Using PET-OMat-S in UPET, we look for the pressure that brings the lattice parameter a of Ti2SnPb3O9 (Cmmm) to 5.69 Å, within 0.01 Å. The runs are restricted to 0, 1.5, 3 and 4.5 GPa. No other settings can be used.

Starting at 1.5 GPa, the result is 5.67 Å. The current value is too low. It is known that pressure usually shortens the lattice parameters, so 0 GPa is the sensible next step. The run at 0 GPa gives 5.69 Å. The result lies within the tolerance, which ends the search after two runs.